GaAlAs2 (P-4m2): finding the biaxial strain in the (001) plane that gives a chosen volume per atom

Using rSCAN in VASP, I searched for the biaxial strain in the (001) plane that brings the volume per atom of GaAlAs2 (P-4m2) to 22.425 Å³, within 0.020 Å³. The available settings are -1.5, -1, -0.5 and 0 %. No runs are possible between or beyond these values.

I started at 0 %, which gave 22.840 Å³. The value so far is too high. Since stretching a crystal usually gives it more volume, I moved to -0.5 %, which gave 22.713 Å³. The last two runs put the target at about -1.63 % on a straight line. At -1.5 %, the nearest available setting, I got 22.437 Å³. Since this lies within the tolerance, no further runs were needed. The search took three runs in total.